Effective electron mass as a criterion for choosing among crystals that contain scandium

For 16 crystals that contain scandium, the effective electron mass is not yet known. The crystal that reaches 2.586 mₑ, within 0.090 mₑ, is located by calculating the candidates successively with PBEsol in FLEUR. Structural relaxation preceded these calculations and was carried out with r2SCAN.

Listed below is the band gap of each candidate, as found in earlier calculations.

| candidate | structure | band gap (eV) |
|---|---|---|
| Sc3AlN4 | P-43m | 2.4 |
| ScAlO3 | I4/mcm | 2.8 |
| Sc4AlInN6 | C2/m | 0.9 |
| ScAlO3 | P4/mbm | 2.2 |
| Sc4InN5 | Immm | 0.5 |
| Sc2Al2InN5 | C2/m | 1.4 |
| ScAlO3 | R3c | 4.7 |
| Y2ScInN4 | I-4m2 | 0.8 |
| ScAgS2 | P3m1 | 1.4 |
| ScAlO3 | cubic perovskite | 1.4 |
| Li2ScAsS4 | C2/m | 1.5 |
| Y3Sc2InN6 | P-3m1 | 0.4 |
| ScAlO3 | C2/c | 4.0 |
| LiScAg2Cl6 | Fm-3m | 1.5 |
| ScCuSeS | Pmm2 | 1.1 |
| LaSc4InN6 | C2/m | 0.8 |

The choice follows a trend seen in earlier results for crystals that contain scandium, in which a larger band gap mostly goes with a larger effective electron mass.

The first candidate is Y2ScInN4, for which the effective electron mass comes out as 0.298 mₑ.

Being too low, this result points to a crystal with a larger band gap. The choice falls on ScAlO3 (R3c) (4.7 eV), which yields 2.647 mₑ.

This crystal is the one sought, and the search concludes after two runs.